Among 10 crystals of three elements, we search for one whose density equals 3.077 g/cm³ to within 0.200 g/cm³. Each candidate is calculated in turn with PBE+D3(BJ) in VASP 6.6.1. We start from the mean atomic mass of the candidates, which is known and listed here.

| candidate | mean atomic mass (u) |
|---|---|
| TaWSe4 (C2/m) | 113.4 |
| InAuI4 (C2/m) | 136.6 |
| HfSn2S6 (R-3) | 67.6 |
| CuHgS2 (P-6m2) | 82.1 |
| GaIn2Se3 (Cm) | 89.4 |
| W2SeS3 (P2/m) | 90.5 |
| InB7N8 (Amm2) | 18.9 |
| NaMgP (P6_3mc) | 26.1 |
| HfWS4 (P-6m2) | 81.8 |
| MgCdO2 (P-4m2) | 42.2 |

For crystals of three elements, earlier results indicate that the density is mostly higher where the mean atomic mass is higher. This relation helps in choosing which candidate to try.

1. For InAuI4, the first candidate, the calculated density is 6.504 g/cm³.
2. Since the value is too high, we move to a crystal with a lower mean atomic mass, namely HfWS4 at 81.8 u. Its result is 7.066 g/cm³.
3. The value for HfWS4 went away from the target rather than toward it. Clearly the mean atomic mass is not the whole story, and the search continues. Being above the target, this result leads us to InB7N8, which has a lower mean atomic mass of 18.9 u. The calculation returns 3.126 g/cm³.

That crystal meets the target within the tolerance, so the search concludes here, having taken three runs.